Problem: find the biaxial strain in the (001) plane for which the calculated mean nearest-neighbour distance of AlGa3In4N8 (Pm) lies within 0.0010 Å of 2.0213 Å. Method: PBE, in VASP. Only the following settings are available for runs: -2, -1, 0, +1 and +2 %.

At 0 %, the starting point, the result is 2.0185 Å. Our current result is too low. We know that stretching a crystal usually moves its atoms apart, and this tells us to move to +2 %. There the value is 2.0320 Å. We now know the target lies between 0 % and +2 %. So we choose +1 % and obtain 2.0253 Å. Between 0 % and +1 %, which are adjacent settings, the result crosses the target of 2.0213 Å. Neither of them is within the tolerance, however. Of the two, 0 % comes closest with 2.0185 Å. Drawing a straight line between the two results, we would expect the target at about +0.4 %.